The 13 crystals that contain gallium considered here are calculated one at a time with PBE in CP2K, until one gives a minimum direct gap of 0.4 eV within 0.1 eV. The following table gives, for each candidate, the mean nearest-neighbour distance as found in earlier calculations.

```
candidate   structure  mean nearest-neighbour distance (Å)
Al2GaP2N        I-4m2                               2.1820
Ga2InP3         I-4m2                               2.4308
Al2GaSbAs2      I-4m2                               2.5397
HfGa4O8          C2/m                               1.9189
VGaC2          P6_3mc                               1.9227
GaBP2             R3m                               2.0829
GaCuS2            R3m                               2.3453
GaAlN2          P-6m2                               1.9205
CaScGaN2          R3m                               2.1962
AlGaIn2N4          Pc                               1.9980
Al2GaInN4          Cm                               1.9450
VGaC2             R3m                               1.9161
Y3GaO6             R3                               2.1191
```

In earlier results for crystals that contain gallium, those with a larger mean nearest-neighbour distance have mostly shown a smaller minimum direct gap. The search makes use of this.

The search begins with GaBP2, which gives 1.1 eV. The result exceeds the target. The next candidate is therefore Al2GaP2N, whose mean nearest-neighbour distance is larger at 2.1820 Å, and it yields 0.4 eV. That result is within the tolerance, and this crystal is therefore the one sought.